Sought is the share of Sn replaced by Si that brings the formation energy of Ge11Sn5 (Pm) to 0.081 eV/atom, to within 0.003 eV/atom, as calculated with r2SCAN in VASP 6.6.1. Only the following settings are available: 0, 40, 60, 80 and 100 %.

At 100 %, the first run gives 0.020 eV/atom. Result of the first run: too low, at an extreme setting. That leaves the settings on one side only. Next: 60 %, which gives 0.067 eV/atom. The straight line through the last two points meets the target near 48 %. Next, then, is 40 %, with 0.071 eV/atom. Not far enough yet, so the search continues past the last setting to 0 %, with 0.083 eV/atom. Since this lies within the tolerance of the target value, no further runs are needed.